Search over 14 crystals that contain oxygen. Target mean nearest-neighbour distance: 1.92 Å within 0.02 Å. Each candidate is a separate PW91 calculation in VASP 6.6.1. Already available for all candidates: the mean atomic mass.

```
candidate	mean atomic mass (u)
MgSiO3 (R-3)	20.1
TiSi3O8 (P2/m)	21.7
CsBiO3 (cubic perovskite)	78.0
ScAlO3 (R-3c)	24.0
CaCoO2 (P4/mmm)	32.8
SrCaCu2O4 (I4/mmm)	39.8
HfTiO4 (P4/nbm)	48.4
BaSiCO (P3m1)	48.4
Ba3SrTaNbO9 (P3m1)	61.2
BaNbO3 (cubic perovskite)	55.6
NaTiO3 (P4mm)	23.8
SrY2TiO6 (R32)	40.9
ZrTiPb2O6 (P4mm)	64.9
Ba2NbRuO6 (Fm-3m)	56.5
```

Guide for this search: among crystals that contain oxygen, those with a higher mean atomic mass mostly have a larger mean nearest-neighbour distance. This comes from earlier results. First: SrCaCu2O4. Result: 2.11 Å. That is too high. Next comes a crystal with a lower mean atomic mass: MgSiO3, at 20.1 u. It gives 1.83 Å. The two latest results on a straight line point to a mean atomic mass near 26.4 u. Of the remaining crystals, ScAlO3 is closest, with 24.0 u. It gives 1.93 Å. The target was 1.92 Å. This crystal meets it. No further candidates are needed.